We looked for the biaxial strain in the (0001) plane that brings the strain normal to the plane of Si3Ge (R3m) to 1.3 %, with a tolerance of 0.1 %, using Tersoff in LAMMPS. The runs were limited to -2.4, -1.2, +1.2 and +2.4 %, so no other settings were available to us.

We started at -1.2 % and got 0.6 %.

Our current value is too low. From physics we expect that a crystal that is stretched in a plane usually gets thinner across it. Following that, we chose -2.4 %, and it gave 1.3 %. This meets the target of 1.3 % within the tolerance, which ends the search.